### The biaxial strain in the (100) plane needed for a set volume per atom of NaVO3 (C2/c)

Runs with PBEsol in VASP 6.6.1 are to find the biaxial strain in the (100) plane at which the volume per atom of NaVO3 (C2/c) is 14.100 Å³, within 0.010 Å³. Choice of setting is restricted to -0.5, 0, +0.5 and +1 %.

Beginning at +0.5 %: 14.171 Å³.

The result so far is too high, and stretching a crystal usually gives it more volume. 0 % is therefore next and gives 14.096 Å³.

That meets the target of 14.100 Å³ within tolerance after two runs. Search complete.

An interpolation between runs puts exactly 14.100 Å³ at about +0.027 %.